Tuning the volume per atom of TiCrN2 (P4/mmm) by varying the biaxial strain in the (110) plane

Using SIESTA with LDA, we search for the biaxial strain in the (110) plane at which the volume per atom of TiCrN2 (P4/mmm) equals 8.891 Å³ within 0.030 Å³. Calculations can only be run at the following settings: -2.4, -1.2, 0, +1.2 and +2.4 %.

We start at 0 %, which gives 8.727 Å³. The current value is too low, and stretching a crystal usually gives it more volume. This points towards +1.2 %, where the result is 8.893 Å³. That is within the tolerance, so the search finishes after two runs. An interpolation between the runs suggests that the value would be exactly 8.891 Å³ at roughly +1.19 %.